This section searches 12 films that contain oxygen for one whose electron affinity is 4.586 eV, within 0.090 eV. Each candidate is calculated separately with PBE in CP2K 2026.2. The candidates and their band gaps, taken from earlier calculations, are as follows.

```
candidate       crystal structure                   film  band gap (eV)
Zr3S2O4(100)                    –  8 Å, S at the surface           1.37
LaScO3(001)                  Pnma                  8.6 Å           3.48
Al2Ge2O7(001)                C2/c                  4.6 Å           3.28
Mg2ZnO3(100)                 C2/m                 12.8 Å           2.35
ScAl2InO6(010)             P2_1/c                  7.7 Å           1.61
CsLiTeO4(100)                 I-4                 15.1 Å           2.61
ZnO(001)                rock salt                 10.8 Å           0.64
PbCO3(010)                   Pnma                  5.2 Å           3.70
TaSi2BiO8(100)              I-4m2                  6.9 Å           2.94
MgGeO3(001)                  C2/m                 11.5 Å           1.25
SnSiO4(010)                  Cmmm                  6.5 Å           1.56
LaNbSi2O8(100)              I-4m2                  7.0 Å           2.40
```

The choice was guided by a trend found in earlier results for films that contain oxygen: where the band gap is larger, the electron affinity is mostly smaller.

Starting with CsLiTeO4(100), the calculated value is 4.141 eV. The value falls short of the target. The next candidate therefore has a smaller band gap: Mg2ZnO3(100), at 2.35 eV, which gives 2.889 eV. The calculation for Mg2ZnO3(100) moved the result away from the target, in contradiction to the rule of thumb. The band gap alone does not decide the outcome, and further candidates are calculated. To raise the result, a candidate with a smaller band gap is selected: ZnO(001) (0.64 eV), giving 4.593 eV. Its value lies within the tolerance, and it is thus the crystal sought.